# Finding the strain along [0001] under uniaxial stress for a target volume per atom in K2SeO (P6_3mc)

For K2SeO (P6_3mc), the volume per atom depends on the strain along [0001] under uniaxial stress. This search finds the strain along [0001] under uniaxial stress that gives a volume per atom of 22.914 Å³, within 0.020 Å³. The calculations are done with LDA in VASP 6.6.1. Calculations are restricted to the settings -1.6, -0.8, 0, +0.8 and +1.6 %.

Run one uses 0 %. It yields 22.750 Å³. The current value is too low. It is known that stretching a crystal usually gives it more volume. The search therefore moves to +0.8 %, which gives 22.870 Å³. The last step went in the right direction but not far enough. The next run goes further, to +1.6 %. It gives 22.986 Å³. The search ends without a match. The settings +0.8 % and +1.6 % are adjacent, and their results bracket the target of 22.914 Å³. Neither is close enough. The nearest result is 22.870 Å³, from +0.8 %. Interpolating linearly between them gives about +1.10 %.